**Picking one of the crystals of space group C2/m by its maximum zone-centre phonon frequency without LO shift**

Our task is to find a crystal. It should have a maximum zone-centre phonon frequency without LO shift of 311 cm⁻¹, within 30 cm⁻¹. The candidates are 10 crystals of space group C2/m, and we calculate them one by one with PBEsol in the unnamed plane-wave code. Earlier calculations give the volume per atom of each candidate. The table below lists these values.

\begin{tabular}{lr}
\hline
candidate & volume per atom (Å³) \\
\hline
SnPb3Se4 & 27.8 \\
AlWSe4 & 20.7 \\
ScInN2 & 11.9 \\
GeSn3O8 & 11.4 \\
Ba2LaNbO6 & 15.8 \\
MoPb2O5 & 17.3 \\
Si3SnO8 & 8.8 \\
Ta2NbTe6 & 25.5 \\
In3Cu2 & 18.9 \\
Ti2CrN3 & 8.9 \\
\hline
\end{tabular}

We can use earlier results for crystals of space group C2/m. In these, a larger volume per atom usually comes with a lower maximum zone-centre phonon frequency without LO shift. So the volume per atom helps us choose.

Let us begin with MoPb2O5. Its maximum zone-centre phonon frequency without LO shift is 898 cm⁻¹.

The result is above what we want. We turn to SnPb3Se4, which has a larger volume per atom of 27.8 Å³. Its calculation gives 143 cm⁻¹.

A linear estimate from the last two results places the target near a volume per atom of 25.5 Å³. The closest remaining candidate is Ta2NbTe6, at 25.5 Å³, giving 247 cm⁻¹.

This falls short of the target. Next we look for a smaller volume per atom. We take AlWSe4, whose volume per atom is 20.7 Å³. It yields 344 cm⁻¹.

This search ends without finding the wanted crystal. The results so far narrow the volume per atom down to a range. The search rule narrows it in the same way. That range runs from 20.7 Å³ to 25.5 Å³. No untried candidate has a volume per atom inside it. The closest we came was AlWSe4, at 344 cm⁻¹.